Calculations with PBEsol, run in the unnamed plane-wave code, were used to find the shear strain between [0001] and [11-20] that brings the mean nearest-neighbour distance of Hf (hcp) to 3.10 Å, allowing a deviation of 0.01 Å. For this question the available runs cover 0, +1.5, +3 and +4.5 % only.

The search begins at +4.5 %, where the result is 3.04 Å. The opening run sat at the end of the available range and fell short of the target. Only one direction is left to try, so +1.5 % follows, with a result of 3.08 Å. Taking a straight line through the previous two runs, the target falls at about 0.0 %, and the closest setting that can be used, 0 %, produces 3.10 Å. The value is close enough to the target of 3.10 Å, which ends the search after three runs.